The biaxial strain in the (001) plane at which AlP (zinc blende) reaches a given electronic permittivity

The runs below search for the biaxial strain in the (001) plane that gives AlP (zinc blende) an electronic permittivity of 8.090, allowing 0.004 either way. They were done with RPBE in VASP. Calculations exist at 0, +0.75, +1.5 and +2.25 %. Settings in between were not run.

Starting at 0 %, the calculation gives 8.005. The first run used a setting at one end of the available range, and its value came out too low. Only settings on one side of it remain, so the next run uses +1.5 %. It gives 8.051. Following a straight line through the two most recent runs, the target would be met at roughly +2.77 %. At +2.25 %, the nearest setting, the result is 8.088. This meets the target of 8.090 within the tolerance. The search took three runs in total.

Below, the runs described in this section are gathered in one table, kept in the order in which they were made.

```
strain (%)  electronic relative permittivity
0                                      8.005
1.5                                    8.051
2.25                                   8.088
```